At which pressure does the lattice parameter c of TiO2 (P4_2/nmc) come to 5.0190 Å, within 0.0100 Å? We determine this with PBEsol in VASP 6.6.1. The available settings are 0, 4, 8 and 16 GPa, and no others.

Our first run uses 4 GPa and returns 5.0426 Å. The current result is too high. It is known that pressure usually shortens the lattice parameters. The search accordingly steps to 8 GPa, where the value becomes 4.9797 Å. Neither 4 GPa nor 8 GPa gives a result within the tolerance, although the target of 5.0190 Å lies between them and no setting exists in between. The nearest result belongs to 4 GPa, with 5.0426 Å, and a straight line through both results meets the target at approximately 5.5 GPa.